Question: at which biaxial strain in the (001) plane does the density of InAlSb2 (P-4m2) reach 5.139 g/cm³, within 0.006 g/cm³? Calculations with PBEsol in VASP are used to find out. Runs can be done only at -2.25, -1.5, -0.75 and 0 %.

First run at 0 %: 5.026 g/cm³.

Stretching a crystal usually lowers its density. With the value too low, that points to -1.5 % as the next setting. Result: 5.099 g/cm³.

Drawing a straight line through the two latest results points to roughly -2.32 %. At -2.25 %, the nearest setting, the value is 5.138 g/cm³.

Target reached, and the search ends after three runs.